In this exercise, the volume per atom of 11 crystals that contain phosphorus is calculated one at a time with SevenNet-l3i5+D3(BJ) in SevenNet until one comes within 0.4 Å³ of 14.6 Å³. The mean atomic mass of each candidate is already known and is listed below:

<table>
<tr><th>candidate</th><th>structure</th><th>mean atomic mass (u)</th></tr>
<tr><td>ZnGeP2</td><td>I-42d</td><td>49.99</td></tr>
<tr><td>Al2AsP</td><td>P-4m2</td><td>39.96</td></tr>
<tr><td>Ga3In2As4P</td><td>R3m</td><td>76.95</td></tr>
<tr><td>Al2SbPO8</td><td>P222</td><td>27.89</td></tr>
<tr><td>In7As3P3N</td><td>Imm2</td><td>81.10</td></tr>
<tr><td>AuAsP2S7</td><td>C2</td><td>50.75</td></tr>
<tr><td>InBPN</td><td>R3m</td><td>42.65</td></tr>
<tr><td>Mg2PBr</td><td>R3m</td><td>39.87</td></tr>
<tr><td>Al2Ga2AsP3</td><td>Amm2</td><td>45.16</td></tr>
<tr><td>In3As2P</td><td>C2</td><td>87.55</td></tr>
<tr><td>Ga2InP3</td><td>P6_3mc</td><td>57.86</td></tr>
</table>

Among crystals that contain phosphorus, earlier results show that a higher mean atomic mass mostly goes with a larger volume per atom. We use this to choose the next candidate.

Starting with In7As3P3N, the result is 24.9 Å³. Too high. A lower mean atomic mass is needed, so Mg2PBr (39.87 u) is next, giving 26.0 Å³. For Mg2PBr, the value moved the wrong way. The mean atomic mass alone does not decide the outcome, so we keep going. Since the result is too high, we pick a crystal with a lower mean atomic mass, namely Al2SbPO8 (27.89 u), and get 14.8 Å³. That is within the tolerance, so this crystal is the answer, found after three runs.